## Search among crystals that contain barium for a target electronic permittivity

This section looks for an electronic permittivity of 4.984 among 8 crystals that contain barium, with a tolerance of 0.100. Calculations use LDA in Quantum ESPRESSO 7.5 and are done one by one. All structures had first been relaxed using PBE.

Earlier calculations provide the band gap for all candidates. They are listed here.

| candidate | structure | band gap (eV) |
|---|---|---|
| BaIF | P4/nmm | 3.875 |
| BaTiO3 | R3m | 2.539 |
| BaTiO3 | cubic perovskite | 1.673 |
| BaZrO3 | cubic perovskite | 3.053 |
| BaBrF | P4/nmm | 4.629 |
| BaTiO3 | P4mm | 1.722 |
| BaTiO3 | Amm2 | 2.294 |
| Ba2IBrF2 | P4mm | 4.168 |

Among crystals that contain barium, earlier results link a larger band gap to a lower electronic permittivity in most cases. We use this to choose.

We start with BaBrF, which gives 3.276. The result falls short of the target. We move to BaZrO3, with a smaller band gap of 3.053 eV, and get 4.923. That is within the tolerance, so this crystal is the one sought. The search took two runs.